For TaNb2VN4 (Pmm2), the pressure is varied until the maximum zone-centre phonon frequency without LO shift lies within 2.00 cm⁻¹ of 751.50 cm⁻¹. The maximum zone-centre phonon frequency without LO shift at each setting is calculated with PET-MAD-S 1.6 in UPET. Runs are available only at 0, 3, 6 and 9 GPa.

Run 1 at 0 GPa: 760.77 cm⁻¹. A run at one limit of the range gave a value that is too high. The search can only move inward from there. Next comes 6 GPa, with a result of 732.74 cm⁻¹. A straight line through the last two runs reaches the target at about 2.0 GPa. The nearest available setting, 3 GPa, gives 752.70 cm⁻¹. The search is complete after three runs, since this value is within the tolerance.